### Searching crystals of space group Pm-3m for a target Debye temperature

Using UPET 0.3.1 at the PET-OMAD-S level, I search 12 crystals of space group Pm-3m for a Debye temperature of 633.14 K, with a tolerance of 20.00 K, calculating one candidate at a time. Each candidate's mean atomic mass is known in advance, as listed in the following table.

```
candidate  mean atomic mass (u)
Hf3NbC4                    84.6
CdPb3F8                    73.8
Ca3SbN                     51.2
Ba3SrTe4                  126.3
GePb3Se4                  126.3
Sc3AlC                     34.8
Sr3CaF8                    37.9
K8Se3S                     48.5
Ba4TeS3                    96.6
Sc3InB                     52.1
Li4IBr3                    49.3
Ti3NbC4                    35.6
```

In earlier results for crystals of space group Pm-3m, candidates with a higher mean atomic mass mostly showed a lower Debye temperature. I choose the next candidate accordingly.

I begin with K8Se3S and find a Debye temperature of 196.00 K. The result falls short of the target. I therefore choose Sc3AlC, whose mean atomic mass is lower at 34.8 u, and obtain 630.54 K. The value agrees with 633.14 K within the tolerance, so this crystal is the answer to the search.